We want to find the biaxial strain in the (010) plane at which PtIr7 (Cmmm) has a density of 22.10 g/cm³, give or take 0.06 g/cm³. The runs use PBEsol in VASP. The settings available for a run are -2.4, -1.2, 0, +1.2 and +2.4 %, and nothing in between.

At 0 %, the first calculation comes out at 22.53 g/cm³.

We know that stretching a crystal usually lowers its density. With the current value too high, the workflow steps to +1.2 % and obtains 22.23 g/cm³.

The last step went the right way but not far enough, so we go further, to +2.4 %. It gives 21.93 g/cm³.

Neither +1.2 % nor +2.4 % gives a result within the tolerance, although the target 22.10 g/cm³ lies between them and no setting sits in between. We report +1.2 % as the closest, with 22.23 g/cm³. Drawing a straight line between the two results suggests the target would be reached near +1.7 %.